At which biaxial strain in the (0001) plane does Cr5FeTe3Se3 (P3m1) reach a maximum atomic spin moment of 3.56 μB, within 0.01 μB? PBE calculations in SIESTA answer this. The geometries come from an earlier relaxation with PBEsol. The calculations can be run at -1.5, -1, -0.5 and 0 % and at no other setting.

At 0 %: 3.65 μB. Since the first run, at an end setting, already gave a value that is too high, only one side is left. Next: −1 %, giving 3.59 μB.

Drawing a straight line through the last two results gives roughly −1.50 %. The closest setting, −1.5 %, yields 3.56 μB. The target of 3.56 μB is met within the tolerance, and the search stops here.